Target: a band gap of 1.763 eV ± 0.010 eV, among 8 crystals of space group Pm that contain sulfur. Each band gap is calculated individually with PBE0@PBE in GPAW. All calculations start from structures relaxed with r2SCAN+D3(BJ).

The candidates and their known mean atomic masses are listed here.

\begin{tabular}{lr}
\hline
candidate & mean atomic mass (u) \\
\hline
HfPtSe2S2 & 99 \\
WMoTeS3 & 84 \\
Mo4Se7S & 81 \\
Hf2Se3S & 104 \\
Al8Te3Se3S2 & 56 \\
W3MoTe2S6 & 91 \\
In8Te3Se3S2 & 100 \\
Ga8Te3Se3S2 & 78 \\
\hline
\end{tabular}

For crystals of space group Pm that contain sulfur, earlier results link a higher mean atomic mass to a smaller band gap in most cases. This trend guides which candidate is tried next.

1. For In8Te3Se3S2, the first candidate, the calculated band gap is 1.566 eV.
2. The result is below the target. We move to a lower mean atomic mass and try WMoTeS3 (84 u), which gives 2.008 eV.
3. A straight line through the last two results puts the target at a mean atomic mass of about 93 u. Of the remaining candidates, W3MoTe2S6 comes nearest (91 u) and gives 1.766 eV.

This crystal matches the target of 1.763 eV, and the search ends after three runs.